Target: volume per atom = 13.252 Å³ ± 0.500 Å³. Candidates: 10 crystals that contain tin. Method: PET-MAD-S 1.6 in UPET, one candidate per run.

Known mean atomic mass of the candidates:

| candidate | structure | mean atomic mass (u) |
|---|---|---|
| Si2Ge3SnN8 | Pm | 36 |
| Mg2GeSnAs4 | I-4 | 67 |
| GeSn5N8 | I-4 | 56 |
| CsRbSnI5Cl | Imm2 | 112 |
| Y2AlGe2Sn | C2/m | 78 |
| Si2Ge5Sn | P3m1 | 67 |
| SiSnC2 | P-4m2 | 43 |
| BaSrZrSnO6 | F-43m | 53 |
| HfSnS4 | P-4m2 | 71 |
| WSnO5 | Pc | 55 |

Earlier results for crystals that contain tin show that those with a higher mean atomic mass mostly have a larger volume per atom. This guides the choice of the next candidate.

CsRbSnI5Cl is calculated first. Its volume per atom is 42.470 Å³. Since the value lies above the target, SiSnC2 is chosen for its lower mean atomic mass of 43 u. It yields 13.006 Å³. This is the crystal sought. The search is complete after two runs.